We searched 8 crystals of space group P-4m2 that contain phosphorus for a formation energy of −0.12 eV/atom within 0.01 eV/atom, calculating one candidate at a time with RPA@r2SCAN in VASP. All crystal structures had been relaxed with r2SCAN before these calculations.

The known mean atomic mass of each candidate:

```
candidate,mean atomic mass (u)
GaAlP2,40
B2SbP,44
CdSiP2,51
B2AsP,32
In2BiP,117
CdGeP2,62
CdSnP2,73
B2PN,17
```

Earlier results show that, for crystals of space group P-4m2 that contain phosphorus, the formation energy is mostly higher when the mean atomic mass is higher. This guides which candidate comes next. First up is In2BiP: −0.07 eV/atom. Too high. Next is CdSnP2, with the lower mean atomic mass of 73 u, giving −0.13 eV/atom. After two runs, CdSnP2 gives −0.13 eV/atom and meets the target of −0.12 eV/atom.